This search looks for the strain along [100] under uniaxial stress that gives SiGeO4 (Cmmm) a volume per atom of 8.87 Å³, within 0.01 Å³. All runs use PBE in VASP 6.6.1. The choice is limited to -2, -1, 0, +1 and +2 %. Runs at other settings are not possible.

The search starts at −1 %, which gives 8.80 Å³.

The value so far is too low. It is known that stretching a crystal usually gives it more volume. So the next setting is +1 %. It gives 8.94 Å³.

A straight line through the last two runs reaches the target at about 0.0 %. The nearest available setting is 0 %. It gives 8.87 Å³.

This lies within the tolerance. The search ends.